This page tracks a search through 9 crystals of space group Pmm2 that contain tungsten for a Fermi velocity of 4.064 ×10⁵ m/s within 0.070 ×10⁵ m/s, with each candidate calculated separately in VASP at the PBE level.

The table below collects the volume per atom for every candidate, taken from earlier calculations.

```
candidate	volume per atom (Å³)
TiWGe2	15.936
RuWCN	10.237
NbWC2	11.057
TaWN2	10.645
VWC2	9.963
ZrWPBr	24.839
TaWC2	11.067
PtRuW2	15.245
CuIrW2	14.678
```

For crystals of space group Pmm2 that contain tungsten, earlier results suggest that the volume per atom and the Fermi velocity mostly rise together, so those with a larger volume per atom tend to have a higher Fermi velocity. This guides the choice. The first candidate is RuWCN, and its Fermi velocity comes out as 3.323 ×10⁵ m/s. Below target. The next choice is PtRuW2, with a larger volume per atom of 15.245 Å³. Its result is 4.103 ×10⁵ m/s. With this result the search is complete, as this crystal is the one we set out to find.